Which biaxial strain in the (001) plane brings the minimum direct gap of GaP (zinc blende) to 1.451 eV within 0.050 eV? Runs with PBE+D3(BJ) in Quantum ESPRESSO 7.5 answer this. We can only run the calculations at -1.5, 0, +1.5 and +3 %.

At +1.5 %, the first run gives 1.581 eV. The result is above the target. A single run cannot tell the direction, so the next one is at +3 %. It gives 1.350 eV. No setting meets the target. +1.5 % and +3 % are neighbours, and the target of 1.451 eV lies between their results. Neither is within the tolerance. The closest is +3 %, with 1.350 eV. A straight line between the two reaches 1.451 eV at about +2.3 %.